This section records a search for the biaxial strain in the (0001) plane that brings the in-plane stress of Cs4CdHgTe2 (R-3m) to −0.272 GPa, with a tolerance of 0.050 GPa. All runs use PBE in VASP. Calculations are available only at the following settings: -2, -1, +1 and +2 %.

The first setting tried is +2 %, and the value there is 0.438 GPa.

It is known that more stretching needs more tensile stress. With the current value too high, the next run therefore uses +1 % and returns 0.232 GPa.

A straight line through the last two runs reaches the target at about −1.4 %. The nearest available setting is −1 %, which gives −0.256 GPa.

As this falls within the tolerance, the search is complete.